Screening crystals of space group Cm by band gap

We look for a crystal with a band gap of 3.302 eV within 0.100 eV among 12 crystals of space group Cm. Each candidate gets its own PBE calculation in CP2K. The calculations start from structures already relaxed with r2SCAN.

We start from the known mean atomic mass of all candidates:

```
candidate,mean atomic mass (u)
GaB5As6,47.78
WSiC2,58.99
Hf5SN5O,84.21
AlGaO3,28.94
TaNb2C3,67.13
YGaIn2N4,55.54
TiNb2WO8,45.46
MgCd2O3,49.52
Mg2SiGeSn2O10,34.17
LaSc5Al2O12,30.48
In2SiGeO7,40.21
WMo7N8,60.47
```

For crystals of space group Cm, earlier results link a higher mean atomic mass mostly to a smaller band gap. We pick candidates with this in mind.

1. First we compute WMo7N8 and find a band gap of 0.000 eV.
2. Too low, so we turn to a lower mean atomic mass and pick AlGaO3 (28.94 u). The result is 3.240 eV.

The result satisfies the target 3.302 eV, so the search ends here. It takes two runs.